## Finding the right pressure for the mean nearest-neighbour distance of AlB2N3 (P6_3/mmc)

This search looks for the pressure that gives AlB2N3 (P6_3/mmc) a mean nearest-neighbour distance of 1.595 Å, within 0.001 Å. Each run is a calculation with PBE+D3(BJ) in VASP. The calculations could be run only at 0, 1.5, 3 and 6 GPa.

We start at 3 GPa. The result is 1.589 Å. The value stands too low at this point. Because pressure usually brings the atoms closer together, the right move is clear. The search goes to 0 GPa. There it finds 1.595 Å. It lies within the tolerance of the target. No further run is needed.